## Searching crystals of three elements for a chosen maximum zone-centre phonon frequency without LO shift

Out of 13 crystals of three elements, one with a maximum zone-centre phonon frequency without LO shift of 426 cm⁻¹ is sought, within 20 cm⁻¹. Each candidate is calculated in turn with MACE-MPA-0 in MACE.

Previous calculations provide the mean nearest-neighbour distance for all candidates:

```
candidate          mean nearest-neighbour distance (Å)
Ga4P3N (Amm2)                                     2.19
CoCuPt2 (P2/m)                                    2.66
FeNi3Pt4 (P-4m2)                                  2.61
ScGaO3 (R3)                                       2.00
NbAlC2 (P4/mmm)                                   2.21
NbAl5Co4 (P4/mmm)                                 2.50
CoPdSn4 (P4/mmm)                                  2.73
Co8CN (Fm-3m)                                     1.99
NbVO4 (Pmma)                                      1.90
NiCu3Ir2 (P-3m1)                                  2.57
TiAlRu2 (Heusler)                                 2.65
Ag3NO4 (P-43n)                                    1.77
In5BN6 (Pmm2)                                     1.97
```

The search relies on a trend seen in earlier results for crystals of three elements. Those with a larger mean nearest-neighbour distance mostly have a lower maximum zone-centre phonon frequency without LO shift.

1. The search starts with Co8CN, which gives 590 cm⁻¹.
2. Since the value is too high, NbAlC2 is chosen next for its larger mean nearest-neighbour distance, 2.21 Å. It gives 396 cm⁻¹.
3. A straight line through the last two results puts the target at a mean nearest-neighbour distance of about 2.18 Å. Of the remaining candidates, Ga4P3N comes nearest, with 2.19 Å, and gives 415 cm⁻¹.

The result meets the target value 426 cm⁻¹. This crystal is the one sought, found after three runs.